A target Young's modulus among crystals that contain zinc

One candidate at a time, the Young's modulus of 12 crystals that contain zinc is calculated with PBE in SIESTA until one comes to 70 GPa within 5 GPa.

Earlier calculations give the following formation energy for each candidate.

| candidate | formation energy (eV/atom) |
|---|---|
| ZnTe (wurtzite) | -0.3172 |
| TiZn (CsCl type) | -0.1954 |
| NaZnP (P4/nmm) | -0.4443 |
| Zn4CdS5 (I-4m2) | -0.8737 |
| Zn3CdO4 (Pm-3m) | -1.3731 |
| ZnCuSe2 (R3m) | -0.2905 |
| Zn3CdO4 (P-43m) | -1.3257 |
| ZnCdO2 (R-3m) | -1.3545 |
| MgZn2CdO4 (P3m1) | -1.6573 |
| ZnAu3 (Cu3Au type) | -0.1414 |
| La2ZnAu (P4/mmm) | -0.4787 |
| Na6ZnGa2 (R-3m) | -0.0143 |

Earlier results suggest that, within crystals that contain zinc, the Young's modulus is mostly lower where the formation energy is higher. This informs the next choice.

1. Starting with Na6ZnGa2, the calculated Young's modulus is 19 GPa.
2. Too low, so the search moves to a lower formation energy and takes La2ZnAu, with -0.4787 eV/atom. The result is 59 GPa.
3. The result falls short, so a lower formation energy is tried: Zn3CdO4 (P-43m), at -1.3257 eV/atom, gives 107 GPa.
4. As the value is above the target, Zn4CdS5 is chosen next for its higher formation energy of -0.8737 eV/atom. It yields 73 GPa.

The search ends with this crystal, which meets the target after four runs.